Task: find the pressure at which the maximum zone-centre phonon frequency without LO shift of SiC (zinc blende) reaches 827.65 cm⁻¹, within 3.00 cm⁻¹. Calculations use AM05 in VASP 6.6.1. The run grid is fixed at 0, 5, 10 and 15 GPa. Points between these settings cannot be run.

We begin at 0 GPa and get 788.64 cm⁻¹. The first run used a setting at the end of the range. Its result was too low. Only settings on one side remain. The next run uses 10 GPa. It gives 826.61 cm⁻¹. This falls within the tolerance, and the search is done.